**Computational screening of crystals that contain cadmium by isotopically pure lattice thermal conductivity at 300 K**

The aim is an isotopically pure lattice thermal conductivity at 300 K of 2.91 W/(m K) (within 0.30 W/(m K)) among 12 crystals that contain cadmium. PET-OMAD-S calculations in UPET 0.3.1 treat one candidate at a time. Earlier calculations give the Debye temperature of each candidate, as listed below.

```
candidate           elastic Debye temperature (K)
Cd4TeS3 (P-43m)                            195.45
MgCdO2 (I-42d)                             344.30
CdAg2SiSe4 (I-42m)                         190.08
Zn3CdSe2S2 (P3m1)                          266.82
CdSe (wurtzite)                            175.13
MgCd2Se3 (P3m1)                            184.68
MgZnCdS3 (P3m1)                            277.53
CdHg2SeS2 (Cmc2_1)                         162.52
Mg2CdS3 (I-4m2)                            278.16
CdTe (zinc blende)                         157.49
KLiCdTe2 (I-4m2)                           139.28
Cd3HgS4 (P-4m2)                            196.12
```

Among crystals that contain cadmium, a higher Debye temperature has mostly gone with a higher isotopically pure lattice thermal conductivity at 300 K in earlier results. The choice of candidates follows this trend.

First in line is CdAg2SiSe4, with an isotopically pure lattice thermal conductivity at 300 K of 0.63 W/(m K).

Since the value is too low, Cd3HgS4 is tried next, having a higher Debye temperature of 196.12 K. It yields 2.80 W/(m K).

This crystal is the one sought, and the search ends after two runs.